## Finding a given band gap among crystals that contain indium

Which of 16 crystals that contain indium comes to a band gap of 1.0 eV, give or take 0.1 eV? To find out, PBE calculations in VASP 6.6.1 are run for one candidate at a time. The geometries are taken from an earlier relaxation carried out with r2SCAN. Already known for all of them, the mean atomic mass is shown in the following table.

| candidate | structure | mean atomic mass (u) |
|---|---|---|
| CsInMoS4 | F-43m | 67.4 |
| AlIn2As3 | I-4m2 | 80.2 |
| Cs2InAgI6 | Fm-3m | 125.0 |
| GaInS3 | P6_3/mmc | 56.1 |
| In3As2P | P3m1 | 87.5 |
| LuInSi2O7 | C2 | 41.6 |
| Cs2NaInCl6 | Fm-3m | 61.6 |
| In3Bi2P | P3m1 | 132.2 |
| ZnIn2Se4 | spinel | 87.3 |
| In2O3 | P-3m1 | 55.5 |
| YSc2Ga2InN6 | Cm | 43.1 |
| In2PN | R3m | 68.7 |
| In3SbAsP | Imm2 | 95.4 |
| ZnIn2Se4 | I-4 | 87.3 |
| In2CdGeO6 | P-6m2 | 51.1 |
| Cs2InAgF6 | Fm-3m | 60.2 |

Within crystals that contain indium, previous results suggest that a higher mean atomic mass usually comes with a smaller band gap, so the mean atomic mass serves as a guide.

Starting with AlIn2As3, the calculation gives 0.3 eV. As the result is too low, the search moves to a lower mean atomic mass and takes Cs2NaInCl6 (61.6 u), which comes out at 3.1 eV. The last two results, taken on a straight line, point to a mean atomic mass of about 75.5 u, so In2PN is chosen, whose mean atomic mass of 68.7 u is closest among those left. It gives 0.0 eV. A straight line through the last two results puts the target at a mean atomic mass of about 66.4 u. Of the candidates left, CsInMoS4 comes nearest, at 67.4 u, and gives 1.0 eV. The value is close enough to the target of 1.0 eV, so the search ends with this crystal.